### Target ionisation energy in films with (11-20) faces that contain phosphorus

The aim is to find which of 14 films with (11-20) faces that contain phosphorus has an ionisation energy of 3.71 eV, within 0.07 eV. The ionisation energy is calculated for one candidate at a time with PBE in VASP.

The band gap of each candidate is known from earlier calculations and is listed below.

```
candidate           crystal structure                    film  band gap (eV)
Al3As2P(11-20)                   P3m1                  10.0 Å          0.874
B2SbP(11-20)                     P3m1                   3.5 Å          0.758
BaAl2P2(11-20)               P6_3/mmc                   4.0 Å          0.948
AlB2AsP2(11-20)                  P3m1                   8.7 Å          0.519
SrCuP(11-20)                 P6_3/mmc                   6.2 Å          0.380
Al2Ga3As3P2(11-20)                R3m                   6.0 Å          0.407
GaInAsP(11-20)                   P3m1                   4.1 Å          1.886
Ga4BiSbP2(11-20)                    –  8 Å, Bi at the surface          0.980
AlGa2AsP2(11-20)                 P3m1                   7.9 Å          1.245
Al2GaIn2P5(11-20)                 R3m                   8.0 Å          1.424
CaCuP(11-20)                 P6_3/mmc                   8.1 Å          0.746
Ga5As2P3(11-20)                   R3m                   7.9 Å          1.193
InP(11-20)                   wurtzite                   4.2 Å          2.039
GaInSbP(11-20)                   P3m1                   4.3 Å          1.432
```

The choice is guided by earlier results for films with (11-20) faces that contain phosphorus: a higher ionisation energy is mostly found where the band gap is larger.

For the first candidate, GaInSbP(11-20), the ionisation energy comes out as 5.23 eV. The result is too high, so the next candidate has a smaller band gap: Al2Ga3As3P2(11-20), at 0.407 eV. It gives 5.27 eV. Contrary to the expected trend, Al2Ga3As3P2(11-20) moved the value away from the target. The band gap is therefore not the only factor, and the search goes on. Since the value is above the target, a crystal with a smaller band gap is chosen next. This is SrCuP(11-20) (0.380 eV), which gives 3.71 eV. This crystal is the one that was looked for, and the search ends here.